## Volume per atom among crystals of four elements

Which of 14 crystals of four elements has a volume per atom of 10.2 Å³, within 0.5 Å³? The volume per atom is calculated for one candidate at a time, with PBEsol in VASP.

Known values of the mean atomic mass for all candidates:

| candidate | mean atomic mass (u) |
|---|---|
| Na2Li2I2O (I4/mmm) | 47.09 |
| ZrTiSe3S (Amm2) | 68.01 |
| Mn2CoPdGe2 (P-6m2) | 70.08 |
| V2SiS2N2 (P-6m2) | 31.73 |
| Al6Sb2AsP3 (C2) | 47.77 |
| BaCa2Sn3O9 (P4/mmm) | 47.84 |
| LuSc2TaO7 (C222_1) | 50.71 |
| ScTaInAs (Pmmn) | 103.91 |
| AlInB2N4 (Cm) | 27.43 |
| ZnAu2SnSe4 (I-42m) | 111.74 |
| Rb2TaNbO6 (Pm) | 54.08 |
| NaMgHBr2 (P2/m) | 41.62 |
| Be2Cd2TeSe3 (P3m1) | 75.92 |
| Sc2Ga2InN5 (Immm) | 41.42 |

Earlier results for crystals of four elements show that a higher mean atomic mass mostly goes with a larger volume per atom. We use this to choose.

First candidate: ScTaInAs. Result: 20.3 Å³. The value is too high. A lower mean atomic mass should help, so we try ZrTiSe3S (68.01 u). It gives 23.0 Å³. This is further from the target, not closer. So the mean atomic mass is not the only factor. We go on with the search after ZrTiSe3S. Since the result is too high, the next candidate has a lower mean atomic mass: AlInB2N4, at 27.43 u, giving 10.0 Å³. This crystal matches the target. The search ends.